At which strain along [010] under uniaxial stress does the minimum optical phonon frequency of TiAl2 (Cmmm) reach 210 cm⁻¹, within 1 cm⁻¹? We answer this with calculations using PET-OMAD-S in UPET 0.3.1. Runs are available at -1, 0, +1 and +2 % and at no other settings.

A first calculation at 0 % yields 214 cm⁻¹. Since the value is too high and one run gives no direction, we probe at +1 %. This gives 210 cm⁻¹. That result is close enough to 210 cm⁻¹, and we can stop.